This search targets a band gap of 1.735 eV, within 0.100 eV, among 10 crystals of space group Cmc2_1 that contain oxygen. Each candidate is calculated separately with PBEsol in VASP. Below, each candidate is given with its formation energy from prior calculations.

```json
[
  {"candidate": "MgCdHgO3", "formation energy (eV/atom)": -1.312},
  {"candidate": "Zr3N2O3", "formation energy (eV/atom)": -2.691},
  {"candidate": "LaSbO4", "formation energy (eV/atom)": -2.459},
  {"candidate": "LuTaO4", "formation energy (eV/atom)": -3.220},
  {"candidate": "MgZnCdO3", "formation energy (eV/atom)": -1.732},
  {"candidate": "MgGeO2", "formation energy (eV/atom)": -1.811},
  {"candidate": "Ag2GeO3", "formation energy (eV/atom)": -0.862},
  {"candidate": "NbSbO5", "formation energy (eV/atom)": -1.999},
  {"candidate": "BaSrSnO4", "formation energy (eV/atom)": -2.487},
  {"candidate": "ScTaO4", "formation energy (eV/atom)": -3.157}
]
```

Prior data on crystals of space group Cmc2_1 that contain oxygen link a higher formation energy with a smaller band gap in most cases. This relation directs the search. Starting with LaSbO4, we obtain a band gap of 2.273 eV. To lower the result, the search moves to a higher formation energy with NbSbO5 (-1.999 eV/atom), which gives 2.510 eV. Against expectation, the value for NbSbO5 moved away from the target, showing that formation energy is not all that counts. Since the value lies above the target, we choose MgZnCdO3, a crystal with a higher formation energy (-1.732 eV/atom). It returns 0.930 eV. The last two results, joined by a straight line, point to a formation energy of roughly -1.868 eV/atom. MgGeO2, with -1.811 eV/atom, is nearest among those left and returns 1.776 eV. This crystal meets the target of 1.735 eV within the tolerance, so the search stops here.